The search covers 11 crystals of two elements, looking for one with a maximum zone-centre phonon frequency without LO shift of 899.1 cm⁻¹, within 8.0 cm⁻¹. Each candidate is calculated separately with PET-OMAD-S in UPET 0.3.1. Each candidate's mean nearest-neighbour distance has been calculated before. The values are as follows.

| candidate | structure | mean nearest-neighbour distance (Å) |
|---|---|---|
| CaTl | CsCl type | 3.3133 |
| BeAu | CsCl type | 2.5367 |
| Ti3Mo4 | C2/m | 2.6473 |
| NbAl3 | I4/mmm | 2.7032 |
| TiGa | P4/mmm | 2.7743 |
| ZrSe2 | fluorite | 2.8138 |
| Si9C5 | R3m | 1.9097 |
| HfPt | Cmcm | 2.7210 |
| PbCl2 | fluorite | 2.9987 |
| VCr | CsCl type | 2.4899 |
| Cd3Sb2 | Pn-3m | 2.8996 |

Earlier results for crystals of two elements show that those with a larger mean nearest-neighbour distance mostly have a lower maximum zone-centre phonon frequency without LO shift. This guides the choice of the next candidate.

The search starts with BeAu, whose maximum zone-centre phonon frequency without LO shift turns out to be 276.9 cm⁻¹.

The value falls short, which calls for a smaller mean nearest-neighbour distance. Next comes Si9C5, with 1.9097 Å, and it yields 898.6 cm⁻¹.

This crystal meets the target, and the search stops here.